Controlling the minimum direct gap of ZrTiO4 (Cmmm) with the biaxial strain in the (100) plane: a worked exercise

The minimum direct gap of ZrTiO4 (Cmmm) depends on the biaxial strain in the (100) plane. We look for the biaxial strain in the (100) plane at which it equals 2.602 eV, within 0.009 eV. All runs use r2SCAN in VASP 6.6.1. The geometries used here come from an earlier relaxation with PBE. The allowed settings are -1.6, -0.8, 0, +0.8 and +1.6 %, and no others.

A first calculation at -1.6 % yields 2.629 eV. The first setting lies at the end of the range. Its value is too high. So the search continues on the one side that is left, with 0 %. This gives 2.543 eV. A linear estimate from the last two runs gives about -1.10 %. The nearest setting we can use is -0.8 %. There the value is 2.585 eV. No available setting meets the tolerance. The target 2.602 eV falls between the results for -1.6 % and -0.8 %, which are neighbours. We report -0.8 % as the closest, giving 2.585 eV. Linear interpolation puts the target near -1.11 %.